## The electron affinity of films that contain carbon and the search for a target value

Among 11 films that contain carbon, we search for one with an electron affinity of 2.6 eV within 0.1 eV, calculating each candidate separately with r2SCAN in VASP. Before these calculations, the structures were relaxed with a different method, PBE. The band gap of each candidate is known from earlier calculations and is listed in the table below.

```
candidate        crystal structure    film  band gap (eV)
HfTiC2(10-10)                 R-3m   3.7 Å          0.592
Li2CO3(001)                   C2/c   8.7 Å          5.796
KCaCO3F(11-20)               P-6m2  10.3 Å          4.661
Li3LaSeC(11-20)               P3m1  10.1 Å          1.227
Al2CO(11-20)                 P-6m2   8.7 Å          2.636
WSiC2(11-20)                   R3m   6.2 Å          0.164
Si3GeC2(100)                  Imm2   9.7 Å          0.684
Al2CS(11-20)                   R3m   6.9 Å          1.421
Si4GeC3(010)                    Cm   8.1 Å          0.690
YIrC2(110)                    Amm2   8.5 Å          0.354
BaMgC2O6(11-20)               R-3m   5.1 Å          4.623
```

Earlier results for films that contain carbon show that those with a larger band gap mostly have a smaller electron affinity. This was used to guide the choice of the next candidate.

The first calculation, for Si4GeC3(010), gives 4.2 eV. This is too high, so a crystal with a larger band gap is next: Al2CO(11-20), whose band gap is 2.636 eV. It gives 2.6 eV. The target is met by Al2CO(11-20), with 2.6 eV. The search took two runs.